The search covers 11 crystals of space group C2 that contain selenium, looking for a band gap of 1.426 eV within 0.030 eV. I calculated the band gap for one candidate at a time, with r2SCAN+rVV10 in VASP. The crystal structures themselves had been relaxed beforehand with a different method, r2SCAN+D3(BJ). The mean atomic mass of every candidate was known beforehand. Here it is:

\begin{tabular}{lr}
\hline
candidate & mean atomic mass (u) \\
\hline
Zr2HfTe2Se2S2 & 93 \\
Zr3Te2Se2S2 & 83 \\
NaSbP2Se6 & 68 \\
CuSbP2Se6 & 72 \\
AgSbP2Se6 & 77 \\
Hf3Te2Se2S2 & 113 \\
Te2Se & 111 \\
TeSe2 & 95 \\
ZrHf2Te2Se2S2 & 103 \\
Te5Se & 119 \\
AuSbP2Se6 & 85 \\
\hline
\end{tabular}

Earlier results for crystals of space group C2 that contain selenium show that those with a higher mean atomic mass mostly have a smaller band gap. That gives a sensible way to choose which candidate to try.

The search begins with AuSbP2Se6. Its band gap is 1.240 eV.

That is too low, so the next candidate should have a lower mean atomic mass: AgSbP2Se6, with a mean atomic mass of 77 u. It gives 1.234 eV.

Against expectation, the result for AgSbP2Se6 is further from the target. The mean atomic mass is evidently not the whole story, so the search continues. Since the value falls short, the next candidate is NaSbP2Se6, whose mean atomic mass of 68 u is lower. The result is 1.408 eV.

This crystal is the answer, since its result is within the tolerance of the target.